## Candidates among crystals that contain silver with a prescribed maximum zone-centre phonon frequency without LO shift

Sought: a crystal among 13 crystals that contain silver whose maximum zone-centre phonon frequency without LO shift is 304.96 cm⁻¹, within 20.00 cm⁻¹. The maximum zone-centre phonon frequency without LO shift is obtained with PBE in Quantum ESPRESSO, for one candidate at a time. The mean nearest-neighbour distance of each candidate, known from earlier calculations, is listed in the following table.

<table>
<tr><th>candidate</th><th>mean nearest-neighbour distance (Å)</th></tr>
<tr><td>LaAgSO (P3m1)</td><td>2.43</td></tr>
<tr><td>CoAg (P4/nmm)</td><td>2.57</td></tr>
<tr><td>Ag3I2Br (P-6m2)</td><td>3.02</td></tr>
<tr><td>Ag2PdO2 (Immm)</td><td>2.16</td></tr>
<tr><td>LaAgSeO (P3m1)</td><td>2.48</td></tr>
<tr><td>LaAgTeO (P3m1)</td><td>2.48</td></tr>
<tr><td>Cu3AgO2 (R-3m)</td><td>1.92</td></tr>
<tr><td>LiAgSO4 (P6_3)</td><td>1.71</td></tr>
<tr><td>NiAg3 (Cmmm)</td><td>2.82</td></tr>
<tr><td>AlAgTe2 (I-42d)</td><td>2.70</td></tr>
<tr><td>AgInTe2 (P-4m2)</td><td>2.82</td></tr>
<tr><td>Ga3Ag2 (P-3m1)</td><td>2.70</td></tr>
<tr><td>Cs2AgSbCl6 (Fm-3m)</td><td>2.92</td></tr>
</table>

The choice was guided by earlier results for crystals that contain silver, in which the maximum zone-centre phonon frequency without LO shift is mostly lower where the mean nearest-neighbour distance is larger.

For the first candidate, NiAg3, a value of 209.52 cm⁻¹ is found. The last value lies below the target. Moving to a smaller mean nearest-neighbour distance, AlAgTe2 (2.70 Å) is calculated, and 300.12 cm⁻¹ is obtained. The target 304.96 cm⁻¹ is thereby met, so this crystal was taken as the one looked for.